Among 9 sheets that contain selenium, we look for one with an electron affinity of 3.9 eV within 0.1 eV. vdW-DF-cx calculations in SIESTA 5.4.2 handle one candidate after the other. Earlier calculations supply these values of the mean nearest-neighbour distance for the candidates:

| candidate | form | mean nearest-neighbour distance (Å) |
|---|---|---|
| Ge2SeS | 3 layers | 2.52 |
| InSe | 2 layers | 2.68 |
| GeSe | single layer | 2.58 |
| Bi2TeSe2 | single layer | 2.96 |
| GeSnSe4 | single layer | 2.64 |
| MoTeSe | 4 layers | 2.62 |
| MgIn2Se4 | 2 layers | 2.60 |
| GaSe | turned 180°, Se over Ga | 2.48 |
| GaInSe2 | 2 layers | 2.59 |

Among sheets that contain selenium, a larger mean nearest-neighbour distance mostly goes with a larger electron affinity, according to earlier results. The search uses this to pick candidates. We start with Bi2TeSe2, whose electron affinity comes out as 4.8 eV. To bring the value down, the next candidate is GeSnSe4, with a smaller mean nearest-neighbour distance of 2.64 Å. It gives 5.7 eV. The result for GeSnSe4 moves away from the target, against the rule of thumb, so the mean nearest-neighbour distance is not all that counts. Since the value is too high, we move to a smaller mean nearest-neighbour distance and calculate GaSe (2.48 Å), which yields 3.9 eV. That matches the target of 3.9 eV within the tolerance, and the search ends after three runs.